The aim is to find the pressure at which La4Y2O9 (C2/m) has a lattice parameter b of 3.80 Å, to within 0.01 Å. Calculations use MACE-MPA-0 in MACE 0.3.16. Runs are possible only at 0, 5, 10 and 15 GPa.

We start at 15 GPa. The result is 3.77 Å.

So far the value is too low. We know that pressure usually shortens the lattice parameters. The search therefore moves to 10 GPa and obtains 3.80 Å.

The target is met within the tolerance, and the search is complete.